### Which pressure gives CaS (rock salt) the wanted isotopically pure lattice thermal conductivity at 300 K

For CaS (rock salt), we look for the pressure at which the isotopically pure lattice thermal conductivity at 300 K equals 41 W/(m K) to within 1 W/(m K). Each run uses PBEsol in VASP 6.6.1. Runs are possible only at 0, 1, 2 and 3 GPa, so the answer is limited to these settings.

We start at 0 GPa and obtain 29 W/(m K).

Run one was made at the edge of the available settings. Its value was too low, which leaves settings on one side only. Setting 1 GPa comes next and gives 33 W/(m K).

From the last two runs, a linear estimate gives 3.0 GPa. At 3 GPa, the closest available setting, the result is 41 W/(m K).

This is within the tolerance, so the search stops here.